The question is which strain along [1-100] under uniaxial stress gives Lu2ScGaO6 (P-6m2) a volume per atom of 12.19 Å³, with a tolerance of 0.01 Å³. Runs with LDA in VASP settle it. We can run the calculation only at 0, +1.5, +3 and +4.5 %.

A first calculation at +4.5 % returns 12.30 Å³. So far the value is too high. Given that stretching a crystal usually gives it more volume, the search turns to +3 %, where the calculation yields 12.25 Å³. A linear estimate from the last two runs places the target near +1.2 %. We run at +1.5 %, the closest available setting, and obtain 12.19 Å³. With this value inside the tolerance, the search stops. It takes three runs in all.

For reference, the next table gathers all of these runs in the sequence in which they were performed.

| strain (%) | volume per atom (Å³) |
|---|---|
| 4.5 | 12.30 |
| 3 | 12.25 |
| 1.5 | 12.19 |